Among 12 crystals of the CdI2 type, one with a mean nearest-neighbour distance of 2.530 Å (tolerance 0.010 Å) is sought. Candidates are calculated one after the other with vdW-DF-C09 in SIESTA 5.4.2. The mean atomic mass of each candidate is already known and is listed in the following table.

| candidate | mean atomic mass (u) |
|---|---|
| MgCl2 | 31.7 |
| CdCl2 | 61.1 |
| CaSi2 | 32.1 |
| GeSe2 | 76.9 |
| TaS2 | 81.7 |
| VTe2 | 102.0 |
| TiS2 | 37.3 |
| NbTe2 | 116.0 |
| PtTe2 | 150.1 |
| VS2 | 38.4 |
| SnS2 | 60.9 |
| NbS2 | 52.3 |

Among crystals of the CdI2 type, a higher mean atomic mass has mostly gone together with a larger mean nearest-neighbour distance in earlier results. The search uses this as a guide.

1. The search begins with PtTe2. Its calculated mean nearest-neighbour distance is 2.721 Å.
2. Since the value is too high, the next candidate is VTe2, with a lower mean atomic mass of 102.0 u. Its result is 2.705 Å.
3. That is above the target, so we choose NbS2, whose mean atomic mass of 52.3 u is lower. It gives 2.475 Å.
4. Following a straight line through the last two results, the target should lie near a mean atomic mass of 64.2 u. The closest remaining candidate, CdCl2 at 61.1 u, gives 2.640 Å.
5. From a linear estimate through the last two results, the target lies near a mean atomic mass of 55.2 u. The closest remaining candidate is SnS2, at 60.9 u, which gives 2.605 Å.

The search ends here without a match. Based on the results so far and the rule that guided the search, the wanted crystal should have a mean atomic mass between 52.3 u and 60.9 u, but none of the untried candidates falls in that range. The closest result came from NbS2, at 2.475 Å.